This section traces a search for the pressure at which the mean nearest-neighbour distance of LaAgO3 (cubic perovskite) equals 2.1647 Å, within 0.0030 Å, based on PBEsol calculations performed in VASP. Calculations are available only at the following settings: 0, 5, 10 and 15 GPa.

We begin at 0 GPa, where the calculation yields 2.1831 Å. The current value is too high, and the physics offers a clear guide here: pressure usually brings the atoms closer together. Following this, the search turns to 10 GPa, where the value is 2.1451 Å.

The last two runs, joined by a straight line, point to roughly 4.8 GPa. At 5 GPa, the closest setting available, the value is 2.1629 Å. This meets the target of 2.1647 Å within the tolerance, which concludes the search after three runs.

For reference, all of these runs are collected in the following table in the order they were made.

\begin{tabular}{lr}
\hline
pressure (GPa) & mean nearest-neighbour distance (Å) \\
\hline
0 & 2.1831 \\
10 & 2.1451 \\
5 & 2.1629 \\
\hline
\end{tabular}